Looking for the strain along [001] under uniaxial stress that puts the density of Al2Ga2GeO8 (C2/m) at 4.693 g/cm³ to within 0.005 g/cm³, using MACE-MPA-0+D3(BJ) calculations in MACE. The available settings are limited to -2.4, -1.2, 0, +1.2 and +2.4 %, and the answer must be sought among these.

The first run, at 0 %, gives 4.712 g/cm³. With the value too high and knowing that stretching a crystal usually lowers its density, we step over to +2.4 %. That run gives 4.667 g/cm³.

A straight line through the last two runs hits the target at about +1.0 %. The nearest available setting is +1.2 %, which gives 4.690 g/cm³. That matches 4.693 g/cm³ within the tolerance. Search finished.